**Candidates among crystals of space group P1 for a required band gap**

For 12 crystals of space group P1, the band gap is computed one by one with PBE+D3(BJ) using VASP 6.6.1, until a value of 3.80 eV within 0.20 eV is found. Known values of the mean atomic mass are given for all candidates in the following table.

```
candidate   mean atomic mass (u)
H4C6NClO2                     11
H16CO7                         6
H3CCl                         10
H15C2N3                        4
Ba7Ti8O24                     44
H5C2Cl                         8
H4CO                           5
Si8GeSb3S2                    52
H18SO8                         7
Sn8Se7                       100
Hf5Se6S4                     100
Al                            27
```

In earlier results for crystals of space group P1, the mean atomic mass and the band gap mostly change in opposite directions: a higher mean atomic mass is accompanied by a smaller band gap. The choice of candidates follows this trend.

A first calculation is made for Sn8Se7, giving 1.10 eV.

The value falls short of the target. Next, Si8GeSb3S2 is chosen for its lower mean atomic mass (52 u), and 0.00 eV is obtained.

The result for Si8GeSb3S2 moved away from the target, contrary to the rule of thumb, so the mean atomic mass is evidently not the only factor. The search is continued. As the value lies below the target, H15C2N3 is selected, having a lower mean atomic mass of 4 u. It gives 3.91 eV.

This crystal is accordingly taken as the one that was looked for, and no further crystals are examined.